**Biaxial strain in its plane needed to reach a target electron affinity in ZrHfS4 (single layer)**

We look for the biaxial strain in its plane at which the electron affinity of ZrHfS4 (single layer) equals 5.25 eV, allowing a tolerance of 0.01 eV. The answer comes from calculations with r2SCAN in VASP 6.6.1. The runs were limited to -3, -1.5, 0, +1.5 and +3 %, and any answer has to be chosen from among these settings.

The first run, at 0 %, gives 5.18 eV.

This is too low, and with only one run it is not yet clear which way to go. A second run is therefore made at +3 %, giving 5.06 eV.

Drawing a straight line through the last two points gives about -1.8 % for the target. The nearest setting we can use is -1.5 %. It gives 5.25 eV.

This meets the target within the tolerance, and the search stops after three runs.